## Selecting among crystals of space group Pmma that contain copper by their lattice parameter a

The aim is to find, among 8 crystals of space group Pmma that contain copper, a crystal whose lattice parameter a is 4.3719 Å to within 0.0400 Å. Candidates were calculated one after another using PBEsol in GPAW 26.7.0. The mean atomic mass is available for all candidates and is tabulated here.

<table>
<tr><th>candidate</th><th>mean atomic mass (u)</th></tr>
<tr><td>ZnCu</td><td>64</td></tr>
<tr><td>AlCu</td><td>45</td></tr>
<tr><td>InCuSn2</td><td>104</td></tr>
<tr><td>CuAgSn2</td><td>102</td></tr>
<tr><td>CuAu</td><td>130</td></tr>
<tr><td>NiCuSn2</td><td>90</td></tr>
<tr><td>TiCu</td><td>56</td></tr>
<tr><td>CuAuSn2</td><td>124</td></tr>
</table>

In earlier results for crystals of space group Pmma that contain copper, crystals with a higher mean atomic mass have mostly shown a larger lattice parameter a. This observation is used to choose among the candidates.

The value obtained for NiCuSn2, the starting candidate, is 5.0205 Å.

The next candidate is TiCu, selected for its lower mean atomic mass of 56 u, since the previous value was too high. Its result is 4.3870 Å.

Since the value is within the tolerance, this crystal is identified as the one sought, and no further candidates need to be examined.